Finding a wanted density among crystals of three elements

We search 10 crystals of three elements for a density of 4.183 g/cm³ within 0.200 g/cm³, computing one candidate at a time with PET-MAD-S 1.6 in UPET.

The table gives the mean atomic mass, already known, for every candidate.

```
candidate  structure  mean atomic mass (u)
Sn2Pb3Se5       C2/m                 125.4
Si2SnC          P31m                  46.7
NaGaO2      P6_3/mmc                  31.2
Ba2I2O          Cmmm                 108.9
Hf3MoN4       Pmn2_1                  85.9
MoTeS6        P4/mmm                  52.0
Rb2WCl6        Fm-3m                  63.1
YSc5N6          P2/m                  33.1
Mg10Al3In         Cm                  31.3
MgZnSe2        P-4m2                  61.9
```

For crystals of three elements, previous calculations show that mean atomic mass and density mostly rise together. A higher mean atomic mass thus points to a higher density, and we choose accordingly.

First you compute Mg10Al3In and get 2.415 g/cm³. Too low, so you choose MoTeS6, whose mean atomic mass is higher at 52.0 u. The calculation gives 2.984 g/cm³. From a linear estimate, the target sits at a mean atomic mass of about 95.6 u. Hf3MoN4, with 85.9 u, is the nearest candidate left and gives 12.586 g/cm³. A linear estimate from the last two results points to a mean atomic mass near 56.2 u. The closest remaining candidate is MgZnSe2 (61.9 u), which yields 4.201 g/cm³. That matches the target of 4.183 g/cm³, and the search ends after four runs.